For Hf5CN4 (R-3m), the strain along [0001] under uniaxial stress giving a uniaxial stress of -5.399 GPa within 0.600 GPa is sought by calculation (SevenNet-l3i5, SevenNet 0.13.0). Settings that can be run are limited to -2, -1, +1 and +2 %.

First run at -1 %: -2.863 GPa. The value is too high. More stretching needs more tensile stress, so the search moves to -2 %, which gives -5.737 GPa. That meets the target -5.399 GPa within tolerance. Search stopped after two runs.